At which strain along [100] under uniaxial stress does the transverse strain of MnSn2 (I4/mcm) reach 0.07 %, within 0.01 %? Calculations with PBE in VASP answer this. Each run must use one of the following settings: -1, -0.5, +0.5 and +1 %.

The first run, at +1 %, gives -0.13 %. The current value is too low. Since a crystal that is stretched in one direction usually shrinks across it, the next run uses +0.5 %, which gives -0.06 %. The last two runs give a linear estimate of about -0.43 %, so the next run is at -0.5 %, the nearest available setting. It gives 0.07 %. With this result inside the tolerance, the search for 0.07 % is complete.